The question here is which of 12 crystals that contain silver has a minimum direct gap of 2.8 eV, within 0.1 eV. The minimum direct gap is calculated with HSE06@PBE in GPAW, for one candidate at a time. The geometries on which these values rest were obtained earlier by relaxation with PBEsol. For guidance we have the mean atomic mass of each candidate, which is known in advance and given in the following table.

| candidate | mean atomic mass (u) |
|---|---|
| Ag2S (Pn-3m) | 82.6 |
| Ag2HgI4 (P-42m) | 132.0 |
| NaAgCl2 (Amm2) | 50.4 |
| YAgO2 (P6_3/mmc) | 57.2 |
| MgAgHBr2 (Pmmm) | 58.6 |
| KAgO2 (P2_1/c) | 44.7 |
| Li5AgCl6 (P-3m1) | 29.6 |
| Ag3BiO3 (R3c) | 82.9 |
| Ag2WO4 (spinel) | 66.2 |
| K4Ag2BiAs (Amm2) | 82.0 |
| Ag3PO3 (R3c) | 57.5 |
| Li4AgF5 (C2/m) | 23.1 |

Earlier results for crystals that contain silver show that those with a higher mean atomic mass mostly have a smaller minimum direct gap. This guides the choice among the candidates.

The search starts with Ag2HgI4, and the result is 2.0 eV. The value is below the target, and the next candidate is therefore Ag3BiO3, whose mean atomic mass of 82.9 u is lower. Its result is 2.8 eV. This is the crystal that was sought, and the search ends here.